# Target defect formation energy in aluminium vacancies

The defect formation energy of 9 aluminium vacancies is calculated one by one with SevenNet-0 (SevenNet 0.13.0) until one reaches 3.81 eV within 0.40 eV. Outward shift of the neighbours for each candidate, from earlier calculations:

```
candidate,crystal structure,defect,mean outward shift of neighbours (Å)
AlGaInSb3,Cm,"Al vacancy (site 1 of 2), cell of 23 atoms",-0.22
Hf2AlW2C3,P-3m1,"Al vacancy, cell of 47 atoms",0.03
ScAlN2,Pmmm,"Al vacancy, +1.6% biaxial strain in the (100) plane, cell of 63 atoms",0.24
Ti4AlAsC2,P-6m2,"Al vacancy, cell of 31 atoms",0.01
Al5GaN6,P3m1,"Al vacancy (site 1 of 5), cell of 47 atoms",0.32
AlFe3N4,R3m,"Al vacancy, cell of 31 atoms",0.10
LaAlO3,R-3c,"Al vacancy, cell of 39 atoms",0.08
AlPtMo6,Pm-3,"Al vacancy, cell of 31 atoms",-0.03
AlGaO3,R32,"Al vacancy, cell of 39 atoms",0.18
```

The choice of candidates relies on earlier results for aluminium vacancies, in which a larger outward shift of the neighbours has mostly come with a higher defect formation energy.

1. First candidate: the Al vacancy in Al5GaN6. Defect formation energy: 8.56 eV.
2. Above target, so smaller outward shift of the neighbours next: the Al vacancy in AlFe3N4, outward shift of the neighbours 0.10 Å, gives 3.85 eV.

This is the crystal sought. Search closed.